Target minimum direct gap for C (diamond) and the biaxial strain in the (110) plane that yields it

For C (diamond), the biaxial strain in the (110) plane is changed until the minimum direct gap comes to 5.6 eV, within 0.1 eV. Method: PBEsol+D3(BJ). Program: VASP. Runs are available only at 0, +1, +2 and +3 %.

First run: +1 %, giving 5.3 eV. This is below the target. To find the direction, a second run is made at +2 %. It gives 5.0 eV. A linear estimate from the last two runs puts the target at about 0.0 %. The next run is at 0 %, the nearest setting. Result: 5.6 eV. That is close enough to 5.6 eV. Search done after three runs.